Here, PBE calculations in Quantum ESPRESSO 7.5 locate the thickness of a film with (11-20) faces that gives MoC (WC type) a density of states near the Fermi level of 0.677 states/eV per atom to within 0.010 states/eV per atom. Runs are possible at 4.4, 5.8, 7.3 and 8.8 Å only.

The first run, at 7.3 Å, gives 0.470 states/eV per atom. That falls short of the target. To learn which way to go, a second run at 5.8 Å follows and returns 0.577 states/eV per atom. The last step moved the right way but not far enough, so the next run goes further, to 4.4 Å. It gives 0.672 states/eV per atom. This meets the target of 0.677 states/eV per atom within the tolerance, so no further run follows.